To find the strain along [111] under uniaxial stress at which InP (zinc blende) has a density of 4.763 g/cm³ (within 0.005 g/cm³), I did a series of PBEsol runs with VASP 6.6.1. We can run at -2, -1, 0, +1 and +2 %, but not at anything in between or beyond those.

Starting at +2 %, I obtained 4.714 g/cm³. Because stretching a crystal usually lowers its density, a value that is too low tells you which side of the range to search. I therefore went to +1 % and got 4.740 g/cm³. Going by a straight line through the two most recent runs, the target should lie near +0.1 %. I used the nearest available setting, 0 %, which gave 4.766 g/cm³. That falls within the tolerance, so no further runs were needed.